Required thickness of a film with (10-10) faces for a target mean nearest-neighbour distance in K3I2Br (P-3m1)

We need the thickness of a film with (10-10) faces that brings the mean nearest-neighbour distance of K3I2Br (P-3m1) to 3.27 Å, within 0.01 Å. Runs are made with PET-OMat-S in UPET. Runs are possible at 4.3, 8.6, 12.9 and 17.2 Å only.

First run, at 17.2 Å: 3.38 Å.

Too high on the first run, which used an end setting. The remaining settings all lie on one side. Next: 8.6 Å. Result: 3.31 Å.

The last step went the right way but not far enough. Next is 4.3 Å, further on. It gives 3.27 Å.

This falls within the tolerance, and the search is done.